**A worked search: elastic constant C33 across crystals that contain magnesium**

We have 9 crystals that contain magnesium. We want one with an elastic constant C33 of 252.2 GPa, give or take 8.0 GPa. Each candidate is calculated in turn, using PBE in VASP. The table below lists the volume per atom for each candidate. These values come from earlier calculations.

```
candidate,structure,volume per atom (Å³)
MgHgSe2,P3m1,28.84
Mg5HgTe4Se2,P3m1,32.20
Mg5Te2SeS2,I-4m2,27.94
MgBe3O4,P3m1,8.28
MgHgS2,P3m1,24.97
MgCl2,I-42d,33.06
MgZnSeS,P3m1,23.38
Mg3Zn2CdTe6,P3m1,33.10
MgCd2Se2S,P-3m1,21.80
```

For crystals that contain magnesium, past results show a trend. When the volume per atom is larger, the elastic constant C33 is mostly lower. We let this guide the search. Candidate one is Mg5Te2SeS2, with a result of 49.6 GPa. Since the value is too low, a crystal with a smaller volume per atom is chosen next. This is MgCd2Se2S, with 21.80 Å³, and it gives 108.5 GPa. With the result below the target, the search moved to MgBe3O4, whose volume per atom is smaller at 8.28 Å³, and obtained 397.3 GPa. So far, nothing fits. Our rule, applied to the results, narrows the volume per atom to the range from 8.28 Å³ to 21.80 Å³. We have no untried crystal in that range. The best we found was MgCd2Se2S, at 108.5 GPa.